# Setting the strain along [110] under uniaxial stress to obtain a target transverse strain for CuO (P4_2/mmc)

Our question concerns CuO (P4_2/mmc): what strain along [110] under uniaxial stress brings its transverse strain to -0.67 %, give or take 0.09 %? To find out, we run PBE calculations in the unnamed plane-wave code. Keep in mind that runs are available only at -2, -1, +1 and +2 %, so the answer has to be one of these values.

We begin with a run at +1 %, which gives -0.45 %.

Our current result is too high, and we know that a crystal that is stretched in one direction usually shrinks across it. This tells us which side of the range to search, and the next run, with +2 %, gives -0.91 %. Since +1 % and +2 % are neighbouring settings and neither of their results comes within the tolerance of the target, there is nothing left to try, even though the target of -0.67 % lies between them. We therefore record +1 %, with -0.45 %, as the closest setting, and note that linear interpolation puts the target at about +1.5 %.